At which share of Al replaced by Ge does the lattice parameter c of AlAgS2 (P3m1) reach 6.7993 Å, within 0.0020 Å? Calculations with PET-MAD-S 1.6+D3(BJ) in UPET answer this. Only the values 0, 5.56, 11.11 and 25 % can be sampled in the calculations.

The first run, at 5.56 %, gives 6.8205 Å. This is too high. One run does not show which way to go, so a second run is made at 11.11 %. It gives 6.8354 Å. The last change moved the value away from the target. At 0 %, on the other side, the result is 6.8000 Å. The value is within the tolerance. No further runs are needed. The search took three runs.